We determine, with G0W0@PBE calculations in VASP, the biaxial strain in the (110) plane that brings the band gap of K2HF (P4/mmm) to 6.875 eV within 0.008 eV. All calculations start from structures relaxed with PBEsol. The available settings are limited to 0, +1, +2 and +3 %.

The first run, at 0 %, gives 6.920 eV.

With the extreme setting already giving too high a value, only settings in one direction are left to test. Next is +1 %, with a result of 6.879 eV. This run is within the tolerance, and the search concludes after two runs.